For TiSiC2 (P6_3mc), the strain along [0001] under uniaxial stress giving a uniaxial stress of -9.096 GPa, with a tolerance of 0.900 GPa, was searched for. The calculations were carried out at the PBE level using Quantum ESPRESSO. For this search, computations are limited to the settings -3, -1.5, +1.5 and +3 %.

A first calculation was made at -1.5 %, yielding -4.725 GPa. A value that is too high has been obtained up to this point. Since more stretching needs more tensile stress, the setting -3 % is selected next, and the result is -9.423 GPa. The tolerance is met, and the search is concluded with two runs in total.